For HgCl2 (Pnma), at which biaxial strain in the (100) plane does the minimum direct gap come to 2.765 eV within 0.008 eV? This is settled by LDA calculations in VASP 6.6.1. Before these calculations, all structures were relaxed with HSE06+D3. Only 0, +1.5, +3 and +4.5 % are on offer as run settings.

We begin at 0 %, which gives 2.713 eV. Value too low on the first run, at the limit of the range. With only one side left to try, +3 % is the obvious next step. It returns 2.821 eV. A straight line through the last two runs reaches the target at about +1.4 %. The nearest setting available is +1.5 %, which gives 2.769 eV. That is near enough to 2.765 eV. Search finished after three runs.